Let's find the share of Te replaced by P at which the Debye temperature of LaTe (rock salt) hits 269.05 K, within 5.00 K. We use Quantum ESPRESSO 7.5 with PBEsol for each run. The settings we can run are 25, 50, 75 and 100 %, and those are the only ones available to us.

Starting at 25 %, we get 233.95 K.

Since the first run sat at one end of the range and its value was already too low, there is only one direction left to go. So we move to 50 %, which gives 268.15 K.

That is within the tolerance, and the search stops after two runs.